### Tuning the mean nearest-neighbour distance of NiSi2 (fluorite) through the biaxial strain in the (110) plane

The task was to set the biaxial strain in the (110) plane so that NiSi2 (fluorite) had a mean nearest-neighbour distance of 2.3252 Å, within 0.0020 Å. Calculations with PBEsol in CP2K answered it. The available settings were -2.4, -1.6, -0.8 and 0 %. No others could be used.

We started at 0 %. The result was 2.3382 Å. We had a value that was too high. The physics was clear: stretching a crystal usually moves its atoms apart. So -0.8 % came next. Its result was 2.3252 Å. That met the tolerance. The search was over after two runs.